I search 14 crystals of space group P-6m2 for a Fermi velocity of 5.364 ×10⁵ m/s, within 0.100 ×10⁵ m/s. Each candidate gets its own PW91 calculation in FLEUR. The geometries are those relaxed with PBEsol, a separate step with another method.

I start from the known mean atomic mass of the candidates, listed here.

<table>
<tr><th>candidate</th><th>mean atomic mass (u)</th></tr>
<tr><td>InAu2Bi</td><td>179</td></tr>
<tr><td>CuPd2Sn</td><td>99</td></tr>
<tr><td>ZrMoN2</td><td>54</td></tr>
<tr><td>HfVN2</td><td>64</td></tr>
<tr><td>ZrWN2</td><td>76</td></tr>
<tr><td>HfTaN2</td><td>97</td></tr>
<tr><td>CuPd2Sb</td><td>100</td></tr>
<tr><td>Ti2CN</td><td>30</td></tr>
<tr><td>CuAgN</td><td>62</td></tr>
<tr><td>NbMoN2</td><td>54</td></tr>
<tr><td>HfNbN2</td><td>75</td></tr>
<tr><td>InCuPd2</td><td>98</td></tr>
<tr><td>V2CN</td><td>32</td></tr>
<tr><td>CuPd2Bi</td><td>121</td></tr>
</table>

The choice follows a trend from earlier results for crystals of space group P-6m2: a higher mean atomic mass mostly comes with a higher Fermi velocity.

The first candidate is NbMoN2, with a Fermi velocity of 3.972 ×10⁵ m/s.

The value is too low. Next is HfNbN2, with a higher mean atomic mass of 75 u, and it gives 4.646 ×10⁵ m/s.

From the last two results, a straight line gives about 97 u for the mean atomic mass. I take HfTaN2 (97 u), the nearest candidate left, and get 4.919 ×10⁵ m/s.

A straight line through the last two results puts the target at a mean atomic mass of about 133 u. Of the crystals left, CuPd2Bi comes nearest (121 u), and it gives 6.650 ×10⁵ m/s.

Going by a straight line through the last two results, the target lies near a mean atomic mass of 103 u. The closest remaining candidate is CuPd2Sb, at 100 u, which gives 6.624 ×10⁵ m/s.

That is too high, so I take a crystal with a lower mean atomic mass next: InCuPd2, whose mean atomic mass is 98 u. It gives 5.314 ×10⁵ m/s.

It falls within the tolerance, so this crystal is the one, found after six runs.